## Solution sheet: band gap of crystals of three elements

Which of 8 crystals of three elements has a band gap of 1.52 eV, within 0.07 eV? The band gap is calculated for one candidate at a time, with PBE+D3 in Quantum ESPRESSO 7.5.

Earlier calculations provide the mean nearest-neighbour distance. The table shows it for each candidate.

| candidate | structure | mean nearest-neighbour distance (Å) |
|---|---|---|
| Zn5CdTe6 | P3m1 | 2.6605 |
| ZnCd2Te3 | P3m1 | 2.7397 |
| BaLiH3 | cubic perovskite | 2.1476 |
| MgIn2O4 | spinel | 2.0829 |
| Cd4SeS3 | P-43m | 2.5568 |
| BiClO | P4/nmm | 2.5813 |
| MgSnO2 | P4mm | 2.0611 |
| Zn4HgTe5 | Imm2 | 2.6620 |

We choose by mean nearest-neighbour distance. For crystals of three elements, a larger mean nearest-neighbour distance has mostly gone with a smaller band gap.

First candidate: ZnCd2Te3. Result: 0.68 eV.

The value is too low. A smaller mean nearest-neighbour distance should help, so we try Cd4SeS3 (2.5568 Å). It gives 0.91 eV.

From the last two results, a straight line points to a mean nearest-neighbour distance near 2.0717 Å. MgSnO2 is nearest among the rest, at 2.0611 Å. It gives 1.51 eV.

So this is the crystal we wanted. It meets 1.52 eV.